The strain normal to the plane of HfTiPb2O6 (P4mm) was calculated with the unnamed code at the r2SCAN level for several values of the biaxial strain in the (100) plane, until a value of −0.97 % was reached within 0.10 %. The search is limited to the values -1.5, -0.75, +0.75 and +1.5 %, at which calculations can be performed.

A first run at −1.5 % gave 0.99 %.

The value obtained so far was too high. Since a crystal that is stretched in a plane usually gets thinner across it, the search moved to −0.75 %, which gave 0.49 %.

A linear estimate based on the last two results places the target near +1.44 %. The closest available setting is +1.5 %, at which −0.91 % was obtained.

This result agrees with the target within the tolerance, so that no further runs were required.

The following table collects every run described in this section, in the sequence in which it was carried out.

```
strain (%)  normal strain (%)
−1.5                     0.99
−0.75                    0.49
1.5                     −0.91
```